The aim is to find the biaxial strain in the (100) plane at which Ba2YCu3O8 (P4/mmm) has a volume per atom of 12.882 Å³, within 0.020 Å³. The volume per atom is calculated with PET-OMat-S in UPET. The available settings are limited to -0.75, 0, +0.75 and +1.5 %.

A first calculation at 0 % gives 12.786 Å³. Given that stretching a crystal usually gives it more volume and that the present value is too low, the next run uses +1.5 %. Its result is 12.995 Å³. From a linear estimate through the last two points, the target lies at about +0.69 %. The run at the nearest available setting, +0.75 %, gives 12.888 Å³. The target value 12.882 Å³ is reached within the tolerance, which ends the search.